Calculations with PBEsol in the unnamed plane-wave code are run on 9 crystals that contain tantalum, one after the other, until one has a formation energy of −1.29 eV/atom within 0.04 eV/atom. The candidates and their known mean atomic mass are listed here.

```
candidate          mean atomic mass (u)
Ta3Mo2 (I4/mmm)                  146.95
TaNbGe4 (F222)                    94.06
Ta3AlCo8 (R3m)                    86.77
TaNbPd2 (Pmma)                   121.67
TiTa2Nb2N5 (C2/m)                 66.56
TaNbPd2 (Pccm)                   121.67
Ta2P3 (P-6m2)                     90.96
TaMoO4 (Cmmm)                     56.82
Ta3VN4 (P-6m2)                    81.23
```

Earlier results for crystals that contain tantalum show that those with a higher mean atomic mass mostly have a higher formation energy. This guides the choice. A first calculation on Ta3Mo2 gives −0.17 eV/atom. The result exceeds the target. We move to TaNbGe4, with a lower mean atomic mass of 94.06 u, and get −0.34 eV/atom. To bring the value down, a crystal with a lower mean atomic mass is chosen. This is TaMoO4 (56.82 u), which gives −2.28 eV/atom. A straight line through the last two results puts the target at a mean atomic mass of about 75.82 u. Of those left, Ta3VN4 is nearest, with 81.23 u. It gives −1.30 eV/atom. This is the crystal sought. The search ends after four runs.